Here we look for a strain along [0001] under uniaxial stress that brings the density of SiO2 (P3_221) to 2.62 g/cm³. The tolerance is 0.01 g/cm³. The runs use PBEsol in VASP. Only a fixed set of settings can be run: -2, -1, 0, +1 and +2 %.

The first run, at 0 %, gives 2.58 g/cm³. With the value too low, we look to what we know: stretching a crystal usually lowers its density. This points to -2 %, which gives 2.62 g/cm³. Good, that is within the tolerance. No more runs are needed.